Search among crystals of space group I-42d for a crystal with a set minimum direct gap

It is to be found which of 10 crystals of space group I-42d reaches a minimum direct gap of 3.0 eV to within 0.1 eV. For this, PBEsol calculations in GPAW are run on one candidate at a time. Prior to these calculations, all structures were relaxed with r2SCAN.

The following table gives the mean atomic mass, already known, for each candidate.

| candidate | mean atomic mass (u) |
|---|---|
| MgSiN2 | 20.10 |
| SiO2 | 20.03 |
| GaAlP2 | 39.66 |
| LiAlTe2 | 72.28 |
| LiGaSe2 | 58.65 |
| LiAlSe2 | 47.97 |
| LiInSe2 | 69.93 |
| SiS2 | 30.74 |
| MgSiAs2 | 50.56 |
| AlAgTe2 | 97.51 |

Among crystals of space group I-42d, a higher mean atomic mass has mostly been found together with a smaller minimum direct gap in earlier results. The choice of the next candidate is guided by this. A first calculation was made for LiAlTe2, giving 2.3 eV. The value is too low. The search moves to a lower mean atomic mass. For LiGaSe2, with 58.65 u, the result is 2.1 eV. The result for LiGaSe2 moved away from the target, against the rule of thumb, so the mean atomic mass is evidently not all that counts. The search was continued. Since the result was too low, LiAlSe2 was chosen next for its lower mean atomic mass of 47.97 u. A value of 3.0 eV was obtained. This is the crystal that was looked for, and no further candidates are examined. In total, three runs were required.